# Picking a crystal with a set volume per atom from crystals of two elements

Which of these 10 crystals of two elements has a volume per atom of 26.73 Å³, give or take 0.50 Å³? One candidate at a time, PBE calculations in the unnamed plane-wave code answer that.

Already known for every crystal is the mean atomic mass, given in the table below.

<table>
<tr><th>candidate</th><th>mean atomic mass (u)</th></tr>
<tr><td>Si2Ge3 (P6_3/mmc)</td><td>54.8</td></tr>
<tr><td>Mg2Sn (antifluorite)</td><td>55.8</td></tr>
<tr><td>Os2W (P4_2/mmc)</td><td>188.1</td></tr>
<tr><td>Al5Cu3 (P4/mmm)</td><td>40.7</td></tr>
<tr><td>Si3F (P6_3/mcm)</td><td>25.8</td></tr>
<tr><td>MoTe2 (CdI2 type)</td><td>117.0</td></tr>
<tr><td>ZrC (NiAs type)</td><td>51.6</td></tr>
<tr><td>Cu3Sn2 (Pm-3m)</td><td>85.6</td></tr>
<tr><td>MnSn3 (Cu3Au type)</td><td>102.8</td></tr>
<tr><td>Sn3Se (Cu3Au type)</td><td>108.8</td></tr>
</table>

The choice is guided by a trend seen in earlier results for crystals of two elements: a higher mean atomic mass mostly goes with a larger volume per atom.

A first run on MoTe2 yields 28.09 Å³. Since the result is above the target, I picked MnSn3, with a lower mean atomic mass of 102.8 u, and got 24.38 Å³. From a linear estimate, the target should be near a mean atomic mass of 111.8 u. Among the remaining crystals, Sn3Se (108.8 u) is closest and gives 26.84 Å³. Done: Sn3Se gives 26.84 Å³, close enough to 26.73 Å³, after three runs.